Finding the biaxial strain in the (0001) plane that gives TiSe2 (CdI2 type) the volume per atom I want

Which biaxial strain in the (0001) plane brings the volume per atom of TiSe2 (CdI2 type) to 19.858 Å³, within 0.050 Å³, can be answered with LDA calculations in SIESTA, and that is what was done here. Keep in mind that the available settings are limited to -1.6, -0.8, 0, +0.8 and +1.6 %.

A first calculation at 0 % comes out at 20.344 Å³.
The value so far is too high, and since stretching a crystal usually gives it more volume, the next setting to try is -1.6 %, which gives 19.891 Å³.
The result is within the tolerance, which ends the search after two runs.